We look for a band gap of 3.5 eV, within 0.1 eV, among 8 crystals of space group Pna2_1. Each candidate is calculated in turn with vdW-DF-cx in SIESTA.

Earlier calculations give the following values of volume per atom for the candidates.

| candidate | volume per atom (Å³) |
|---|---|
| ZnGeN2 | 11.6 |
| ZnSiN2 | 10.4 |
| MgGeP2 | 22.8 |
| MgSiAs2 | 24.1 |
| MgSiP2 | 21.3 |
| MgGeAs2 | 25.7 |
| MgGeN2 | 12.2 |
| MgSiN2 | 10.9 |

To choose among the candidates, we use what earlier results show for crystals of space group Pna2_1: a larger volume per atom mostly comes with a smaller band gap.

We start with MgGeAs2. Its band gap comes out as 0.6 eV.

Since the value lies below the target, we take ZnSiN2, whose volume per atom is smaller at 10.4 Å³. Its result is 3.5 eV.

This crystal is the one that was looked for, so the search stops here.